The task is to find out at which biaxial strain in the (110) plane the mean nearest-neighbour distance of CaO (rock salt) equals 2.33 Å, within 0.01 Å, using calculations with rigid-ion Morse in LAMMPS. Only the settings -3.6, -2.4, -1.2 and 0 % can be used for the runs, so we have to pick from this list.

We start at 0 % and get 2.39 Å.
The current result is too high. We can use what we know, namely that stretching a crystal usually moves its atoms apart, to pick −1.2 % as the next setting. It gives 2.36 Å.
The linear estimate from the last two runs is about −2.4 %. The closest setting we can use is −2.4 %, which gives 2.33 Å.
So the answer is −2.4 %, where the value is 2.33 Å. That took three runs in all.